### Picking a crystal by its Fermi velocity among crystals that contain phosphorus

The task: find, among 9 crystals that contain phosphorus, a crystal whose Fermi velocity is 5.96 ×10⁵ m/s within 0.20 ×10⁵ m/s. We run TPSS in Quantum ESPRESSO 7.5, one candidate at a time. The crystal structures were relaxed beforehand with r2SCAN, a different method from the one used here. We already have the mean atomic mass of each candidate, shown below.

| candidate | mean atomic mass (u) |
|---|---|
| TaP (rock salt) | 105.96 |
| WP (NiAs type) | 107.41 |
| BP (rock salt) | 20.89 |
| BP (WC type) | 20.89 |
| WP (WC type) | 107.41 |
| WP (zinc blende) | 107.41 |
| WP (rock salt) | 107.41 |
| BP (NiAs type) | 20.89 |
| MoP (NiAs type) | 63.46 |

The choice follows a trend seen for crystals that contain phosphorus. Earlier results show that a higher mean atomic mass mostly comes with a lower Fermi velocity.

We start with BP (rock salt): 11.10 ×10⁵ m/s. Too high. We move to a higher mean atomic mass and take MoP, with 63.46 u, which gives 5.92 ×10⁵ m/s. So this crystal is the one we were looking for.